The question was which of 13 crystals of space group R3m had a maximum zone-centre phonon frequency without LO shift of 204.73 cm⁻¹, within 10.00 cm⁻¹. We calculated the maximum zone-centre phonon frequency without LO shift one candidate at a time, with PET-OMat-S in UPET.

Earlier calculations gave the mean nearest-neighbour distance of each candidate. The table lists them.

| candidate | mean nearest-neighbour distance (Å) |
|---|---|
| Co2RhRu2 | 2.572 |
| MnCuTeSe | 2.668 |
| Ga5SbAs3P | 2.479 |
| ZrSiGe2 | 2.482 |
| MgCdS2 | 2.494 |
| Ge2Pb5C3 | 2.493 |
| Ti3Cu7Mo3 | 2.503 |
| CdHgSeS | 2.607 |
| ZnCd4Te4Se | 2.756 |
| Mg5SeS4 | 2.477 |
| MnCd4Te4Se | 2.774 |
| TiAl2Ag | 2.809 |
| InBSbP | 2.201 |

Earlier results for crystals of space group R3m showed a pattern. Those with a larger mean nearest-neighbour distance mostly had a lower maximum zone-centre phonon frequency without LO shift. This guided the choice.

The search began with Co2RhRu2, which gave 242.68 cm⁻¹. Above the target. A crystal with a larger mean nearest-neighbour distance was needed. We took CdHgSeS (2.607 Å), which gave 240.21 cm⁻¹. This was too high. We picked ZnCd4Te4Se, with a larger mean nearest-neighbour distance of 2.756 Å. The result was 178.88 cm⁻¹. Fitting a straight line to the last two results gave a mean nearest-neighbour distance of about 2.693 Å. The next run was on MnCuTeSe, with 2.668 Å. The value was 204.11 cm⁻¹. This was the crystal we were looking for. The search stopped.